The task in this entry is to find, among 13 crystals that contain neodymium, one whose volume per atom is 17.6 Å³ within 0.6 Å³. Each candidate is calculated separately with PBEsol in VASP 6.6.1.

Known beforehand is the mean atomic mass of each candidate. It is listed here.

```
candidate,structure,mean atomic mass (u)
SrNdCrO4,I4mm,49.7
NdClO,Cmme,65.2
NdIO,P4/nmm,95.7
LaNdCuO4,I4mm,58.7
Nd2Se3,P-3m1,105.1
NdBrO,P4/nmm,80.0
Nd2TeO2,P-3m1,89.6
NdCo2Ge2,I4/mmm,81.5
NdClO,P4/nmm,65.2
NdTlTe2,R-3m,151.0
Nd2ZnO4,I4/mmm,59.7
NdNiO3,cubic perovskite,50.2
NdBrO,Cmme,80.0
```

I choose candidates with the help of earlier results for crystals that contain neodymium: in these, the mean atomic mass and the volume per atom mostly rise together, so a higher mean atomic mass points to a larger volume per atom. A first calculation, for Nd2ZnO4, gives a volume per atom of 13.2 Å³. The result stays under the target, so the next candidate should have a higher mean atomic mass. For NdBrO (P4/nmm), with 80.0 u, I get 19.5 Å³. That is too high, so I turn to a crystal with a lower mean atomic mass: NdClO (Cmme), whose mean atomic mass is 65.2 u. It gives 17.6 Å³. So NdClO (Cmme) is the answer, with 17.6 Å³, found in three runs.